## Matching a target change in volume per atom within point defects in crystals that contain selenium

Goal: among 8 point defects in crystals that contain selenium, one with a change in volume per atom of 3.242 %, within 0.100 %. Candidates run one by one with PET-OMat-S+D3(BJ) in UPET. The table gives the distance to the site's neighbours of each candidate, taken from earlier calculations.

```
candidate	crystal structure	defect	mean distance to neighbours (Å)
Sb2Se3	Pnma	As-doped, cell of 40 atoms	2.715
Mo2TeSe2S	P3m1	12.5% Sb	2.804
Hf3Se5S	P3m1	As-doped, cell of 36 atoms	2.646
W2SeS3	P3m1	Cl-doped, cell of 24 atoms	2.474
GaInSe2	P-6m2	Pb-doped, cell of 32 atoms	2.794
MgSe	rock salt	Ag-doped, cell of 54 atoms	2.791
Al2SeS	P-6m2	P-doped, cell of 32 atoms	2.322
Ga2SeS	P-6m2	Bi-doped, cell of 32 atoms	2.684
```

Earlier results for point defects in crystals that contain selenium show that those with a larger distance to the site's neighbours mostly have a larger change in volume per atom. This guides the choice.

Start with Ag-doped MgSe. Its change in volume per atom is 0.380 %. The result is too low, so Mo2TeSe2S with 12.5% Sb follows, its distance to the site's neighbours larger at 2.804 Å. Result 3.247 %. This crystal meets the target of 3.242 % within tolerance. Search ends.